## Adjusting the minimum direct gap of BeO (wurtzite) by strain along [0001] under uniaxial stress

The aim is to find the strain along [0001] under uniaxial stress at which the minimum direct gap of BeO (wurtzite) reaches 7.503 eV, within 0.020 eV. This is determined by calculations with PBE in Elk 10.4.9. The geometries were taken from an earlier relaxation carried out with PBEsol. The set of admissible settings is restricted to -3, -1.5, 0, +1.5 and +3 %.

Starting at 0 %, the value obtained is 7.650 eV. Being above the target, this result calls for a second run to show the direction of change. At +1.5 %, the value is 7.516 eV. This value agrees with the target of 7.503 eV within the tolerance, so no further run is required.